Question: what biaxial strain in the (0001) plane gives InGaZnO4 (R3m) a density of 6.043 g/cm³, within 0.010 g/cm³? The runs below use PBE as implemented in the unnamed code. Available settings: -1.5, -0.75, 0, +0.75 and +1.5 %. Calculations at other settings are not possible.

At +0.75 %, the result is 6.092 g/cm³. Result so far: too high. It is known that stretching a crystal usually lowers its density, which points to +1.5 %. That run gives 6.046 g/cm³. The value is close enough to 6.043 g/cm³, so I end the search after two runs.